### Searching crystals of four elements for a specified maximum atomic spin moment

Which of 10 crystals of four elements has a maximum atomic spin moment of 1.11 μB, within 0.04 μB, is determined by calculating the maximum atomic spin moment of one candidate at a time with r2SCAN+rVV10 in the unnamed code. Before these calculations, all structures were relaxed with PBE+D3(BJ).

The candidates and their density of states near the Fermi level, known from earlier calculations, are as follows.

| candidate | structure | DOS within 0.2 eV of the Fermi level (states/eV per atom) |
|---|---|---|
| VMnSe2S2 | P-6m2 | 0.324 |
| VFeSe2S2 | P-6m2 | 0.323 |
| VAsSe2S2 | P3m1 | 0.251 |
| VInSe2S2 | P3m1 | 0.411 |
| VBiSe2S2 | P3m1 | 0.377 |
| VGaSe2S2 | P-6m2 | 0.484 |
| VMoSeS3 | P3m1 | 0.095 |
| VPSe2S2 | P3m1 | 0.220 |
| VCoSe2S2 | P-6m2 | 0.379 |
| ScVSe2S2 | P3m1 | 0.267 |

For crystals of four elements, earlier results indicate that the maximum atomic spin moment is mostly larger where the density of states near the Fermi level is higher. This trend is used to select the next candidate.

1. Starting with VInSe2S2, the calculated maximum atomic spin moment is 1.02 μB.
2. With the value too low, the next choice is VGaSe2S2, whose density of states near the Fermi level of 0.484 states/eV per atom is higher. The calculation gives 1.12 μB.

The value is within the tolerance of the target, so this is the crystal that was looked for, and two runs were needed.